Matching a required net spin moment per atom among films that contain manganese

Here the task is to find, among 8 films that contain manganese, a crystal with a net spin moment per atom of 0.9 μB, within 0.1 μB. The net spin moment per atom is calculated in Quantum ESPRESSO with PBE, candidate by candidate. The structures entering these calculations are those obtained earlier by relaxation with PBEsol.

The table below lists the density of states near the Fermi level of each candidate, taken from calculations made earlier.

```
candidate        crystal structure                     film  DOS within 0.2 eV of the Fermi level (states/eV per atom)
MnCdSeS(11-20)                 R3m                    7.6 Å                                                       0.15
ScMn2Se3(001)                    –   8 Å, Mn at the surface                                                       0.38
MnPtSb(110)           half-Heusler                   10.9 Å                                                       0.37
Mn2AlInGe2(001)                  –  12 Å, In at the surface                                                       0.49
MnCrAs2(010)                     –  12 Å, Cr at the surface                                                       0.68
Mn2CrMoAs4(010)                  –  12 Å, Mo at the surface                                                       0.76
MnAlGe(001)                      –  12 Å, Al at the surface                                                       0.49
NaMnP(100)                  P4/nmm                    9.3 Å                                                       0.52
```

Since earlier results for films that contain manganese mostly pair a higher density of states near the Fermi level with a smaller net spin moment per atom, the candidates are chosen accordingly. The first candidate is MnCdSeS(11-20), whose net spin moment per atom comes out as 1.2 μB. Since the value is too high, ScMn2Se3(001) is chosen next for its higher density of states near the Fermi level of 0.38 states/eV per atom. It yields 1.5 μB. The rule of thumb fails for ScMn2Se3(001), whose result lies further from the target. Other things besides the density of states near the Fermi level matter, and the search continues. To bring the value down, a crystal with a higher density of states near the Fermi level is needed. MnCrAs2(010), with 0.68 states/eV per atom, gives 0.9 μB. It is thus the crystal that was looked for.